Using VASP with PBEsol, runs at several settings were made to find the biaxial strain in the (10-10) plane at which the strain normal to the plane of AlGa3SbP3 (P3m1) is 1.197 %, within 0.200 %. Only the settings -3, -1.5, +1.5 and +3 % were available for the runs.

At +1.5 %, the first calculation gives −0.985 %.

Physics gives a clear hint here: a crystal that is stretched in a plane usually gets thinner across it. With the value too low, the next setting to try was −3 %, and it produced 2.159 %.

From a linear estimate based on the last two runs, the target should be reached at about −1.6 %. Running at the nearest available setting, −1.5 %, gives 1.066 %.

As this falls within the allowed deviation from 1.197 %, the search stopped here, having taken three runs in total.

The table below lists all of the runs described above, in the order in which they were carried out.

```
strain (%)  normal strain (%)
1.5                    −0.985
−3                      2.159
−1.5                    1.066
```